For TaNb3AsP3 (Cm), we search for the biaxial strain in the (001) plane that gives a mean nearest-neighbour distance of 2.5477 Å, within 0.0004 Å. Each run uses CHGNet 0.3.0 in the chgnet package. Only 0, +1, +2 and +3 % are available as settings for the runs.

We start at 0 % and get 2.5523 Å. Our first run sits at an extreme setting, and its value comes out too high. Only settings on one side remain, so we try +2 % next, which gives 2.5475 Å. This lies within the tolerance, so the search stops here after two runs.